My question here is which of 10 crystals of space group Pm that contain arsenic reaches an estimated Vickers hardness of 4.6 GPa, with a tolerance of 0.1 GPa. I answered it by calculating candidates one after another with PBEsol in the unnamed plane-wave code.

Earlier calculations provide the mean nearest-neighbour distance of every candidate, and I collect them here.

```json
[
  {"candidate": "Al3GaAs2P2", "mean nearest-neighbour distance (Å)": 2.3863},
  {"candidate": "Al2In2SbAs3", "mean nearest-neighbour distance (Å)": 2.5357},
  {"candidate": "AlGa5As3P3", "mean nearest-neighbour distance (Å)": 2.3889},
  {"candidate": "AlGaAsP", "mean nearest-neighbour distance (Å)": 2.3838},
  {"candidate": "Al3InSb3As", "mean nearest-neighbour distance (Å)": 2.5928},
  {"candidate": "Al4Ga2Sb3As2P", "mean nearest-neighbour distance (Å)": 2.4933},
  {"candidate": "AlGa3As2P2", "mean nearest-neighbour distance (Å)": 2.3801},
  {"candidate": "GaIn3AsP3", "mean nearest-neighbour distance (Å)": 2.4681},
  {"candidate": "GaIn3As2P2", "mean nearest-neighbour distance (Å)": 2.4882},
  {"candidate": "AlGa5As3N3", "mean nearest-neighbour distance (Å)": 2.1133}
]
```

In earlier results for crystals of space group Pm that contain arsenic, the mean nearest-neighbour distance and the estimated Vickers hardness have mostly moved in opposite directions, a larger mean nearest-neighbour distance going with a lower estimated Vickers hardness. I follow this trend in picking the next candidate. A first calculation, for AlGa5As3P3, gives 7.1 GPa. Since the value exceeds the target, the next candidate should have a larger mean nearest-neighbour distance. I chose Al3InSb3As (2.5928 Å) and obtained 4.2 GPa. A straight line through the last two results puts the target at a mean nearest-neighbour distance of about 2.5647 Å. Of the remaining candidates, Al2In2SbAs3 comes nearest, at 2.5357 Å, and it gives 4.6 GPa. The search is over: this is the crystal that meets the target of 4.6 GPa.